### Selecting one of the crystals of space group P3m1 by its Debye temperature

Among 14 crystals of space group P3m1, I looked for one with a Debye temperature of 318.7 K within 20.0 K, calculating the Debye temperature with SevenNet-l3i5 in SevenNet for one candidate at a time. The following table lists the mean atomic mass, already known for every candidate.

```
candidate,mean atomic mass (u)
CsRbGeF6,45.00
GaInAs2,83.60
Ga2SbAs,84.03
Ga2InSbAs2,87.64
CdSiN2,42.13
Ti3V3Al2C4,33.20
Cd4Hg2TeSe5,114.44
Al2GaB3N6,20.01
Cd5HgSe3S3,91.31
Si3Sn4C,71.39
TiWC,81.24
Al7Co4Ag3,53.44
Mg6TeS5,36.14
La2LuYO6,63.77
```

Earlier results for crystals of space group P3m1 show that those with a higher mean atomic mass mostly have a lower Debye temperature. I used this trend to guide the choice of candidates.

I began with CdSiN2 and found a Debye temperature of 452.5 K. With the result too high, I selected La2LuYO6, which has a higher mean atomic mass of 63.77 u. It yielded 252.1 K. A straight line through the last two results puts the target at a mean atomic mass of about 56.58 u. Of the remaining candidates, Al7Co4Ag3 comes closest, at 53.44 u, and it gave 323.8 K. This crystal is therefore the one I was looking for.